# Finding a crystal with a set estimated Vickers hardness among crystals of three elements

Out of 10 crystals of three elements, we want the one with an estimated Vickers hardness of 18.10 GPa within 0.40 GPa. The estimated Vickers hardness comes from PET-MAD-S 1.6 calculations in UPET 0.3.1, done candidate by candidate. Before starting, it helps to have the mean nearest-neighbour distance of each candidate at hand. These values come from earlier calculations:

```
candidate  structure  mean nearest-neighbour distance (Å)
Al3As2P        I-4m2                                 2.42
AlB2P3         I-4m2                                 2.06
Si7GeSn4          Cm                                 2.45
Ga7AsP6          R3m                                 2.36
In4Sb3N        P-4m2                                 2.61
Al2In3P5        Imm2                                 2.43
Ga3AlAs4       P-4m2                                 2.46
Al7GaP8           Pm                                 2.37
AlGa2Sb3       I-4m2                                 2.66
Ge3Sn3N8        R-3m                                 2.04
```

Earlier results for crystals of three elements show that those with a larger mean nearest-neighbour distance mostly have a lower estimated Vickers hardness. We use this to guide the choice among the candidates.

Our first calculation is for Al3As2P: 6.38 GPa. To bring the value up we choose a smaller mean nearest-neighbour distance: Ge3Sn3N8 has 2.04 Å and gives 18.00 GPa. The result lies within the tolerance, so this crystal is the one we wanted.